# How the strain normal to the plane of Mg2AsBr (R-3m) responds to biaxial strain in the (10-10) plane

The aim is to find the biaxial strain in the (10-10) plane at which the strain normal to the plane of Mg2AsBr (R-3m) reaches 0.369 %, within 0.080 %. Calculations with PET-OMAD-S in UPET answer this. The set of possible settings was limited to -1, -0.5, +0.5 and +1 %.

We begin at +1 %. The result is -0.813 %.
The value obtained so far is too low. Since a crystal that is stretched in a plane usually gets thinner across it, the search moves to +0.5 %. This run gives -0.439 %.
A linear estimate from the last two points puts the target near -0.58 %. We run at -0.5 %, the closest setting available. The result is 0.381 %.
This is close enough to the target value of 0.369 %. The search therefore ends.